Worked exercise: using r2SCAN in VASP, determine the biaxial strain in the (0001) plane for which the density of TiTaN2 (P3m1) equals 8.29 g/cm³ to within 0.01 g/cm³. The calculations can be carried out only at the following settings: 0, +0.8, +1.6 and +2.4 %.

The opening run is made at 0 %, and it returns 8.49 g/cm³.

Our value is too high at this stage. Since stretching a crystal usually lowers its density, the next setting to try is +1.6 %, and it gives 8.35 g/cm³.

From a linear estimate, about +2.29 % should hit the target. The closest available setting is +2.4 %, and its result is 8.29 g/cm³.

This lies within the tolerance, so we are finished after three runs.